The minimum direct gap of Li2TaNbO6 (C2) is calculated at several values of biaxial strain in the (100) plane with r2SCAN in VASP, until it reaches 4.187 eV to within 0.010 eV. Runs can be carried out at -1, 0, +1 and +2 %, and nowhere in between.

A first run at +1 % yields 4.338 eV. Too high, but with only one point the direction is unclear. A second run at +2 % gives 4.377 eV.

The last step went the wrong way, so the next run is at 0 %, on the other side. It gives 4.256 eV. A linear estimate from the last two runs puts the target at roughly -1.1 %. The closest setting available is -1 %, and it gives 4.184 eV. This lies within the tolerance, so the search ends here.

The table below gives every run, in chronological order.

```
strain (%)  minimum direct gap (eV)
1                             4.338
2                             4.377
0                             4.256
-1                            4.184
```